**Screening crystals of space group P-4 by band gap**

Which of 8 crystals of space group P-4 has a band gap of 4.8 eV, within 0.1 eV? We calculate the band gap for one candidate at a time with r2SCAN in the unnamed code.

From earlier calculations, the candidates have these volumes per atom:

| candidate | volume per atom (Å³) |
|---|---|
| MgCdSi2As2P2 | 22.300 |
| ScGaP2O8 | 16.992 |
| ZnGeAsP | 21.171 |
| ScGaN2O8 | 11.975 |
| MgSiSbAs | 26.526 |
| NaLiI6O16 | 15.532 |
| ScGaAs2O8 | 18.378 |
| LiI3O8 | 14.794 |

In crystals of space group P-4, a larger volume per atom tends to come with a smaller band gap. Earlier results show this, and it steers the next pick. The first candidate is MgSiSbAs. Its band gap comes out as 1.3 eV. The value is too low. Next comes ScGaP2O8, whose volume per atom is smaller, at 16.992 Å³. It gives 5.7 eV. A linear estimate from the last two points gives a volume per atom of about 18.942 Å³. Of those left, ScGaAs2O8 comes nearest, with 18.378 Å³. It gives 4.8 eV. ScGaAs2O8 gives 4.8 eV and so meets the target. That took three runs.